## SiS2 (I-42d): finding the biaxial strain in the (001) plane for a given density

The task is to find the biaxial strain in the (001) plane at which SiS2 (I-42d) has a density of 2.395 g/cm³, within 0.005 g/cm³. The runs use r2SCAN in VASP 6.6.1. The calculations can be done at -4.5, -3, -1.5 and 0 % and at no other setting.

Start at 0 %. Result: 2.291 g/cm³.

Because stretching a crystal usually lowers its density and the current value is too low, the next setting to try is -3 %. This yields 2.357 g/cm³.

By a linear estimate the target lies near -4.7 %. The nearest setting available is -4.5 %. Result: 2.393 g/cm³.

The result is close enough to the target 2.395 g/cm³. No further run is needed.